The target is a minimum direct gap of 7.107 eV ± 0.020 eV for Na3YBr6 (Fm-3m). The pressure is varied and each setting is evaluated with GLLB-SC in GPAW. All structures had been relaxed with r2SCAN prior to these calculations. Calculations are available only at the following settings: 0, 2, 4 and 6 GPa.

The search starts at 0 GPa, giving 7.225 eV. With the first result, obtained at the end of the range, exceeding the target, the remaining candidates all lie on one side. 4 GPa follows and yields 7.007 eV.

A straight line through the last two runs reaches the target at about 2.2 GPa. The nearest available setting, 2 GPa, gives 7.107 eV. The target of 7.107 eV is thus reached within tolerance after three runs.